**Screening crystals of four elements for a target minimum direct gap**

Among 13 crystals of four elements, the aim is to find one with a minimum direct gap of 1.6 eV, within 0.1 eV. The minimum direct gap is calculated with PBE in GPAW 26.7.0, one candidate at a time. Before these calculations, all structures had been relaxed with PBEsol.

The candidates and their known mean atomic masses are listed below.

```json
[
  {"candidate": "Na2ZnPbO4 (C222_1)", "mean atomic mass (u)": 48},
  {"candidate": "ZnCdSiO4 (Imma)", "mean atomic mass (u)": 39},
  {"candidate": "ZrPbSeO2 (P4/mmm)", "mean atomic mass (u)": 82},
  {"candidate": "ScAl2GaN4 (Cm)", "mean atomic mass (u)": 28},
  {"candidate": "NaGaTeS (R3m)", "mean atomic mass (u)": 63},
  {"candidate": "TaPb2SbO6 (Amm2)", "mean atomic mass (u)": 81},
  {"candidate": "ZnHgPbS3 (P3m1)", "mean atomic mass (u)": 95},
  {"candidate": "Lu2ScAlO6 (I4/m)", "mean atomic mass (u)": 52},
  {"candidate": "Zr2AlTlO6 (Amm2)", "mean atomic mass (u)": 51},
  {"candidate": "Ga7SbAs2P4 (Cm)", "mean atomic mass (u)": 63},
  {"candidate": "ScAlInN3 (Imm2)", "mean atomic mass (u)": 38},
  {"candidate": "Ge2Bi2Te3Se2 (Cm)", "mean atomic mass (u)": 123},
  {"candidate": "ScTaGe2O6 (P4/mmm)", "mean atomic mass (u)": 47}
]
```

In crystals of four elements, the minimum direct gap and the mean atomic mass have mostly varied in opposite directions in earlier results. The search relies on this tendency when choosing candidates.

1. For the first candidate, Na2ZnPbO4, the minimum direct gap is 0.9 eV.
2. The result is below the target. Moving to a lower mean atomic mass leads to ScAl2GaN4, whose mean atomic mass is 28 u. The calculation gives 3.3 eV.
3. A linear estimate based on the two most recent results suggests a mean atomic mass of about 42 u. The nearest remaining crystal is ZnCdSiO4, whose mean atomic mass is 39 u. It gives 1.6 eV.

This is the crystal that was looked for. No further candidate needs to be examined.